For TiO2 (C2/m), the biaxial strain in the (001) plane is varied until the band gap is within 0.01 eV of 2.92 eV. All runs use PBEsol in VASP. Calculations are available only at -3, -1.5, 0, +1.5 and +3 %.

The search starts at −1.5 %, which gives 2.84 eV. Since the result falls short of the target and one run cannot show the trend, −3 % is tried next. Result: 2.92 eV. That lies within the tolerance, so no further runs are made.